### Finding the strain along [11-20] under uniaxial stress that gives GaInP2 (P3m1) a chosen minimum direct gap

HSE06@PBE calculations in GPAW are used to find the strain along [11-20] under uniaxial stress at which the minimum direct gap of GaInP2 (P3m1) equals 1.28 eV to within 0.01 eV. The structures were not relaxed with the method used for these calculations. They come from an earlier relaxation with PBEsol. Runs are available at 0, +1, +2 and +3 % and at no other settings.

A first calculation at 0 % returns 1.45 eV.

With the first run at a limit of the range and its value too high, the remaining choices all lie on one side. The run at +2 % yields 1.28 eV. That is within the tolerance, and the search stops here, after two runs in total.